For AlN (zinc blende), a shear modulus of 49.30 GPa is wanted, within 2.00 GPa. The share of Al replaced by Sc that gives it is found from optB86b-vdW calculations in VASP. Available settings: 0, 25, 50, 75 and 100 %. No other settings can be run.

The search is started at 50 %. The result is 58.53 GPa. This is too high. From one run, the direction is not known. So a second run is made at 100 %. It gives 43.34 GPa.

By a linear estimate, about 80 % is needed. This is rounded to 75 %. There, 48.76 GPa is obtained. The result is close enough to 49.30 GPa, and the search is complete.